The aim is to find which of 10 crystals that contain zinc has a band gap of 1.164 eV, within 0.080 eV. The band gap is calculated for one candidate at a time with WC in SIESTA.

The following table gives the known mean atomic mass of each candidate.

<table>
<tr><th>candidate</th><th>mean atomic mass (u)</th></tr>
<tr><td>ZnSiP2 (I-42d)</td><td>39</td></tr>
<tr><td>TaNb3Zn2Ge4Sb2 (I4mm)</td><td>94</td></tr>
<tr><td>Zn2CdP2 (P-42m)</td><td>61</td></tr>
<tr><td>Mg2Zn3Se2S3 (R3m)</td><td>50</td></tr>
<tr><td>ZnCdSe2 (R3m)</td><td>84</td></tr>
<tr><td>Zn2HgTe2Se (P3m1)</td><td>111</td></tr>
<tr><td>ZnHgS2 (P-4m2)</td><td>83</td></tr>
<tr><td>Ba2ZnB2O6 (R-3m)</td><td>42</td></tr>
<tr><td>ZnCd3Se4 (P-43m)</td><td>90</td></tr>
<tr><td>Zn3HgSe2S2 (Amm2)</td><td>77</td></tr>
</table>

The candidates are crystals that contain zinc. For such crystals that contain zinc, earlier results link a higher mean atomic mass with a smaller band gap in most cases. The choice relies on this link. The first calculation, for Zn2HgTe2Se, yields a band gap of 0.000 eV. Since the value is below the target, a crystal with a lower mean atomic mass is chosen next. This is ZnCdSe2 (84 u), which gives 0.688 eV. Fitting a straight line to the last two points gives a target mean atomic mass near 65 u. Zn2CdP2, with 61 u, is the nearest candidate left and gives 0.000 eV. Against the trend, Zn2CdP2 moves the result away from the target. The search continues, with mean atomic mass treated as a guide rather than a rule. To bring the value up, ZnSiP2 is calculated next, with a lower mean atomic mass of 39 u. It yields 1.202 eV. With this result the target of 1.164 eV is met, and the search stops after four runs.